Goal for Ca2CuCl2O2 (I4/mmm): find the biaxial strain in the (001) plane that gives a mean nearest-neighbour distance of 2.286 Å, to within 0.001 Å. Runs are done in VASP at the LDA level. The available settings are -1, 0, +1 and +2 %, and no others can be run.

Starting at 0 %, the calculation gives 2.276 Å.

So far the value is too low. Known from physics: stretching a crystal usually moves its atoms apart. Next run uses +2 % and gives 2.286 Å. With 2.286 Å at +2 %, the search ends.